**Finding the pressure that gives PbO2 (rutile) the wanted lattice parameter c**

Goal: a lattice parameter c of 3.448 Å for PbO2 (rutile), within 0.001 Å, by tuning the pressure. Calculations: LAK in VASP. Runs are possible at 0, 1.5, 3 and 6 GPa and at no other setting.

At 6 GPa the result is 3.441 Å. The current value is too low, and pressure usually shortens the lattice parameters. That points me to 1.5 GPa, which came out at 3.450 Å. By a straight line through the last two results, the target lies at about 2.5 GPa. I ran the nearest setting, 3 GPa, and got 3.448 Å. Good enough: the result is within tolerance, and I made three runs in total.